The thickness of a film with (110) faces at which the band gap of CdTe (zinc blende) reaches 1.242 eV, within 0.050 eV, is determined from calculations with PBEsol+D3 in SIESTA 5.4.2. The set of settings for which runs are possible is limited to 4.6, 9.2, 13.8 and 18.4 Å.

The search is started at 13.8 Å, which yields 1.385 eV. The result exceeds the target. The direction of change cannot be inferred from one run alone, so a second run is made at 18.4 Å. It gives 1.246 eV. Since the deviation from 1.242 eV is within the tolerance, this setting was accepted and the search was terminated after two runs.